Among 13 crystals that contain ruthenium, the aim is one with a net spin moment per atom of 0.70 μB, give or take 0.02 μB. The net spin moment per atom is calculated with PBE in GPAW for one candidate after another.

The table below lists the density of states near the Fermi level of each candidate, taken from earlier calculations.

| candidate | structure | DOS within 0.2 eV of the Fermi level (states/eV per atom) |
|---|---|---|
| Co3Ru | Cmc2_1 | 1.258 |
| CoRuB | Fmmm | 0.938 |
| KLaRu2O6 | P4/mmm | 0.704 |
| AlRu3 | Fm-3m | 0.919 |
| Ba2RuPbO6 | C2/m | 0.325 |
| LaRu3Pb2 | P6/mmm | 1.187 |
| CdNi2Ru | Heusler | 1.370 |
| K2TlRuF6 | Fm-3m | 0.758 |
| Al2Cu3Ru3 | R-3m | 0.689 |
| FeRuP | Amm2 | 0.886 |
| MnPdPtRu | Pmmm | 1.113 |
| TaRuGePbO6 | F-43m | 0.331 |
| Sc2AlRuO6 | R3 | 0.520 |

Earlier results for crystals that contain ruthenium show that those with a higher density of states near the Fermi level mostly have a larger net spin moment per atom as well, which helps guide the choice.

1. To begin, Ba2RuPbO6 is calculated. Its net spin moment per atom is 0.18 μB.
2. Since the value is below the target, AlRu3 follows, its density of states near the Fermi level of 0.919 states/eV per atom being higher. It returns 0.36 μB.
3. To bring the value up, a crystal with a higher density of states near the Fermi level is chosen: Co3Ru, at 1.258 states/eV per atom. It gives 1.00 μB.
4. A straight line through the last two results puts the target at a density of states near the Fermi level of about 1.099 states/eV per atom. Of the candidates left, MnPdPtRu comes nearest (1.113 states/eV per atom), and it gives 0.71 μB.

That matches the target of 0.70 μB, so this crystal is the one sought.